## Tuning the density of ZrH2 (I4/mmm) by varying the pressure

Using PW91 in ABINIT 10.8.3, we searched for the pressure at which the density of ZrH2 (I4/mmm) came to 6.070 g/cm³, within 0.020 g/cm³. For this question, the available settings were 0, 4, 8 and 12 GPa, and each run used one of these values.

I started at 0 GPa, which gave 5.598 g/cm³. At this point the value was too low. From physics, pressure raises the density. Following this, 4 GPa was run next and gave 5.764 g/cm³. A linear estimate from the last two runs put the target at about 11.4 GPa. The closest setting available was 12 GPa, and the run there gave 6.063 g/cm³. This met the target of 6.070 g/cm³ within the tolerance, so the search was complete.